Which of the crystals that contain hafnium had the minimum direct gap we wanted

The question was which of 8 crystals that contain hafnium had a minimum direct gap of 1.041 eV, within 0.200 eV. We calculated the minimum direct gap one candidate at a time, with r2SCAN+D3(BJ) in the unnamed code.

Here is the volume per atom for each candidate, as known from earlier calculations.

| candidate | structure | volume per atom (Å³) |
|---|---|---|
| HfSe2 | R-3m | 25.8 |
| Sr2HfSnO6 | I4/m | 13.3 |
| HfSiSe4 | I4_1/amd | 24.2 |
| HfO2 | CdI2 type | 13.9 |
| HfO2 | P4_2/nmc | 11.0 |
| ZrHf2TiO8 | C222 | 13.4 |
| Ba2HfSe4 | I4/mmm | 30.8 |
| Hf2TiSe4S2 | C2/m | 23.2 |

Earlier work on crystals that contain hafnium had shown that a larger volume per atom mostly meant a smaller minimum direct gap, so we chose accordingly.

The first candidate was HfSe2, and its minimum direct gap came out as 1.751 eV. That was too high, so the next crystal had a larger volume per atom. It was Ba2HfSe4, with 30.8 Å³, and it gave 0.978 eV. So this crystal was the one, and the search ended.